In this example we have 13 films that contain tin and want to find one whose surface energy is 1.25 J/m², within 0.06 J/m². The surface energy is calculated for one candidate at a time, using r2SCAN in the unnamed plane-wave code.

Earlier calculations have already provided the mean nearest-neighbour distance for every candidate, as shown in the table below.

| candidate | crystal structure | film | mean nearest-neighbour distance (Å) |
|---|---|---|---|
| ScAuSn(110) | half-Heusler | 16.1 Å | 2.77 |
| ZnSnSbAs(11-20) | R3m | 4.3 Å | 2.52 |
| Nb2VSn(010) | Ama2 | 3.7 Å | 2.55 |
| Sr2HfSnO6(100) | I4/m | 5.8 Å | 2.08 |
| InAuSn(0001) | R-3m | 7.6 Å | 2.84 |
| Sn3N4(0001) | P6_3/m | 6.9 Å | 1.99 |
| SnPb2Se3(100) | Immm | 8.5 Å | 2.80 |
| HfTiNi2Sn2(110) | Pmn2_1 | 3.8 Å | 2.39 |
| Pt2Sn3(0001) | P6_3/mmc | 13.0 Å | 2.73 |
| IrSnSe(010) | P2_1/c | 9.5 Å | 2.48 |
| Cu2Sn3(0001) | P6_3/mmc | 6.3 Å | 2.65 |
| CuSn(10-10) | NiAs type | 3.6 Å | 2.54 |
| AuSnAs(100) | C2 | 13.3 Å | 2.55 |

We can let earlier results guide the search. Among films that contain tin, those with a larger mean nearest-neighbour distance have mostly shown a lower surface energy. A first calculation for Sn3N4(0001) gives 1.78 J/m². This is too high, so we next try a crystal with a larger mean nearest-neighbour distance: Sr2HfSnO6(100), whose mean nearest-neighbour distance is 2.08 Å. It gives 1.23 J/m². This crystal therefore meets the target of 1.25 J/m² within the tolerance, and the search stops after two runs.